**Finding a crystal with a set density among crystals that contain iron**

Task: among 11 crystals that contain iron, find one with a density of 5.111 g/cm³ ± 0.400 g/cm³. Each candidate is calculated separately with LDA in VASP.

The mean atomic mass of each candidate is already known:

| candidate | mean atomic mass (u) |
|---|---|
| Li4Fe4TeSe3S4 (P3m1) | 46.49 |
| Cs2NaFeF6 (Fm-3m) | 45.86 |
| Cs2FeAsI (Ima2) | 104.70 |
| Lu2Fe3NiB4C2 (C222) | 53.62 |
| Mn2Fe5PtB4 (Pm) | 52.29 |
| LiFeP (P4/nmm) | 31.25 |
| FeNiPtIr (P2/m) | 125.46 |
| TiFeIrRe (P4mm) | 120.54 |
| ScFe2BiO6 (R3) | 46.16 |
| Cs2FeS2 (Ibam) | 77.16 |
| CaFe2AsP (I4mm) | 51.53 |

Among crystals that contain iron, a higher mean atomic mass has mostly gone with a higher density in earlier results, and the search uses this.

First run: ScFe2BiO6, giving 7.247 g/cm³. The value exceeds the target, so the next candidate has a lower mean atomic mass. LiFeP, at 31.25 u, gives 4.129 g/cm³. A straight line through the last two results puts the target at a mean atomic mass of about 35.95 u. Nearest among the rest is Cs2NaFeF6 (45.86 u), which gives 4.995 g/cm³. This crystal is the one sought, and the search ends here.